Among 16 films that contain zinc, a crystal with an electron affinity of 1.2 eV, within 0.1 eV, is sought. Calculations with PBE0@PBE in GPAW are carried out for one candidate after another. The geometries were taken from an earlier relaxation with PBEsol.

Listed below, for each candidate, is the band gap as obtained in earlier calculations.

<table>
<tr><th>candidate</th><th>crystal structure</th><th>film</th><th>band gap (eV)</th></tr>
<tr><td>ZnCd3HgTe5(010)</td><td>Cm</td><td>4.5 Å</td><td>3.279</td></tr>
<tr><td>Mg3Zn2O5(001)</td><td>Immm</td><td>15.0 Å</td><td>3.768</td></tr>
<tr><td>Mg5ZnO6(100)</td><td>C2/m</td><td>19.0 Å</td><td>5.634</td></tr>
<tr><td>ZnO(001)</td><td>rock salt</td><td>6.4 Å</td><td>3.232</td></tr>
<tr><td>MgZnSeS(11-20)</td><td>P3m1</td><td>6.0 Å</td><td>4.478</td></tr>
<tr><td>ZnCl2(100)</td><td>Pna2_1</td><td>12.8 Å</td><td>5.517</td></tr>
<tr><td>MgZn2Te2Se(100)</td><td>Imm2</td><td>8.5 Å</td><td>3.567</td></tr>
<tr><td>ZnGeN2(100)</td><td>Pna2_1</td><td>13.6 Å</td><td>3.142</td></tr>
<tr><td>Mg2ZnGeO4(110)</td><td>–</td><td>8 Å, Ge at the surface</td><td>3.678</td></tr>
<tr><td>ZnGeP2(110)</td><td>I-42d</td><td>5.8 Å</td><td>1.418</td></tr>
<tr><td>Zn2PI(11-20)</td><td>P3m1</td><td>6.0 Å</td><td>3.590</td></tr>
<tr><td>KLiZnS2(100)</td><td>I-4m2</td><td>7.8 Å</td><td>4.475</td></tr>
<tr><td>ZnS(110)</td><td>zinc blende</td><td>9.5 Å</td><td>4.353</td></tr>
<tr><td>Zn3Hg2SeS4(11-20)</td><td>–</td><td>8 Å, Se at the surface</td><td>3.085</td></tr>
<tr><td>MgZnTe2(11-20)</td><td>R3m</td><td>4.4 Å</td><td>4.126</td></tr>
<tr><td>MgZn2CdTe4(010)</td><td>Cm</td><td>8.8 Å</td><td>3.337</td></tr>
</table>

Earlier results for films that contain zinc show that those with a larger band gap mostly have a smaller electron affinity. This was used to guide the choice of candidates.

The search begins with ZnGeP2(110), which gives 4.8 eV. Since the value is too high, a candidate with a larger band gap is chosen. Mg5ZnO6(100) (5.634 eV) gives 1.2 eV. The target of 1.2 eV is matched within the tolerance by this crystal, and the search was closed after two runs.